**A crystal with the chosen ionisation energy among films with (010) faces**

Of 10 films with (010) faces, I want the one whose ionisation energy is 8.056 eV, within 0.100 eV. Calculations with rSCAN in VASP 6.6.1 are done for one candidate at a time. All structures had first been relaxed using PBEsol. Earlier calculations already give the band gap for every candidate. These values are collected in the following table.

| candidate | crystal structure | film | band gap (eV) |
|---|---|---|---|
| Ge4SnTe3Se2(010) | Cm | 4.1 Å | 0.78 |
| Sb4Te3Se3(010) | C2/m | 4.2 Å | 1.61 |
| HfO2(010) | P2_1/c | 10.3 Å | 2.19 |
| SiGeO4(010) | Cmmm | 15.3 Å | 2.68 |
| Al4GaAs5(010) | Imm2 | 10.1 Å | 1.06 |
| Na2SO4(010) | Fddd | 9.8 Å | 5.17 |
| CsRbCu2O4(010) | Amm2 | 5.1 Å | 1.25 |
| ZnCd3Se4(010) | Cm | 10.5 Å | 1.94 |
| Si2GeN4(010) | P2_1/m | 7.4 Å | 1.29 |
| AgBi2S3Br(010) | P2_1/m | 10.0 Å | 1.35 |

Earlier results for films with (010) faces show that those with a larger band gap mostly have a higher ionisation energy. This guides the choice of the next candidate.

1. The calculation for ZnCd3Se4(010), the first candidate, gives 6.088 eV.
2. The value falls short, so I move to SiGeO4(010), where the band gap is larger (2.68 eV). It gives 8.086 eV.

With this, the crystal that meets the target of 8.056 eV is found, and the search ends.